Which biaxial strain in the (001) plane gives SrRuO3 (I4/mcm) a density of 6.20 g/cm³, within 0.01 g/cm³? Runs with MACE-MPA-0 in MACE are used to find it. Runs are available only at -2.4, -1.2, 0, +1.2 and +2.4 %.

The search starts at 0 %. The result is 6.26 g/cm³. So far the result is too high. Because stretching a crystal usually lowers its density, the search moved to +1.2 %. That run gave 6.20 g/cm³. This value lies close enough to the target of 6.20 g/cm³. The search is complete.